### Finding the strain along [010] under uniaxial stress at which W3MoSi6Ge2 (Pm) reaches a chosen volume per atom

The question here is at which strain along [010] under uniaxial stress the volume per atom of W3MoSi6Ge2 (Pm) reaches 14.11 Å³, within 0.01 Å³. Calculations with MACE-MPA-0 in MACE answer it. One thing to be aware of is that the setting cannot be varied freely. Runs are possible at 0, +1, +2 and +3 % and at no other values.

I started at 0 %, which gives 13.93 Å³. The current result is too low, and stretching a crystal usually gives it more volume. Putting those two together, the next setting to try was +1 %. It gave 14.02 Å³. From the last two runs, a linear estimate gives about +2.0 %. Taking the nearest available setting, +2 %, the result is 14.11 Å³. That is close enough to 14.11 Å³, so no further runs were needed.

The table below collects all of these runs, in the sequence in which they were carried out.

| strain (%) | volume per atom (Å³) |
|---|---|
| 0 | 13.93 |
| 1 | 14.02 |
| 2 | 14.11 |